Goal: find the biaxial strain in the (001) plane at which BaCaTi2O6 (P4mm) has a mean nearest-neighbour distance of 2.0980 Å within 0.0060 Å, using MACE-MPA-0 calculations in MACE. Sampling is restricted to -3, -1.5, 0, +1.5 and +3 %, with nothing in between.

Starting at 0 % yields 2.0473 Å. Next is +3 %, chosen because stretching a crystal usually moves its atoms apart and the value so far is too low. It gives 2.1091 Å. Since 0 % and +3 % bracket the target, +1.5 % is tried next and yields 2.0784 Å. Closest to the target of 2.0980 Å is +3 %, at 2.1091 Å, but it still lies outside the tolerance, as does the other neighbouring setting. The two settings, +1.5 % and +3 %, bracket the target. A straight line between their results meets it at about +2.5 %.

The table gives every run in order of execution.

<table>
<tr><th>strain (%)</th><th>mean nearest-neighbour distance (Å)</th></tr>
<tr><td>0</td><td>2.0473</td></tr>
<tr><td>3</td><td>2.1091</td></tr>
<tr><td>1.5</td><td>2.0784</td></tr>
</table>